**ZnSn7O8 (Pmm2): band gap against biaxial strain in the (001) plane**

At which biaxial strain in the (001) plane does the band gap of ZnSn7O8 (Pmm2) come to 0.79 eV? The answer is found by calculations with r2SCAN+D3(BJ) in VASP. A deviation of up to 0.01 eV is accepted. Runs are possible only at the following settings: -1.5, -1, -0.5 and 0 %.

The starting setting is -1.5 %. The calculated value there is 0.72 eV.

The first run used the setting at one end of the range, and its value is too low. Only settings on one side of it remain. The next run uses -1 %. It gives 0.75 eV.

A linear estimate from the last two runs puts the target near -0.33 %. The closest setting that can be used is -0.5 %. It gives 0.80 eV.

This meets the tolerance. The workflow ends the search.